This section searches for the pressure at which SrAl2Si2 (P-3m1) has a volume per atom of 21.655 Å³, within 0.050 Å³. The runs use r2SCAN in VASP. Results are available for 0, 1, 2 and 3 GPa, and nowhere in between.

The first run, at 0 GPa, gives 22.608 Å³. So far the result is too high, and pressure lowers the volume per atom. This points to 2 GPa as the next setting. It gives 21.950 Å³.

A straight line through the last two runs reaches the target at about 2.9 GPa. The nearest available setting is 3 GPa, which gives 21.653 Å³. That result is close enough to 21.655 Å³, and the search stops after three runs.